To identify a crystal with a Debye temperature of 180.65 K (tolerance 20.00 K) among 16 crystals of two elements, candidates were calculated sequentially with SevenNet-0+D3(BJ) in SevenNet.

Values of volume per atom for each candidate, from earlier calculations, are listed below.

```
candidate    structure  volume per atom (Å³)
ZnO           wurtzite                12.152
CdSe          wurtzite                28.795
InN           wurtzite                15.719
Sn3N4           P6_3/m                17.033
AlN           wurtzite                10.396
HgSe       zinc blende                29.590
ZnO           P4_2/mnm                12.701
HgS        zinc blende                26.024
KBr          rock salt                35.141
ZnSe       zinc blende                22.737
ZnSe          wurtzite                22.781
CdTe          wurtzite                34.796
TiO2          I4_1/amd                11.515
CdS           wurtzite                25.313
GaN           wurtzite                11.522
ZnSe            P6_3mc                22.752
```

Earlier results show that Debye temperatures of crystals of two elements mostly fall as their volumes per atom rise. The choice of candidates follows this. ZnSe (wurtzite) is calculated first and gives 243.60 K. Above target. Next is HgS, with a larger volume per atom (26.024 Å³). Result: 113.24 K. The linear estimate is a volume per atom of about 24.347 Å³. Among the candidates not yet calculated, CdS is closest with 25.313 Å³. It gives 191.41 K. With this result the target of 180.65 K is met. This is the crystal sought.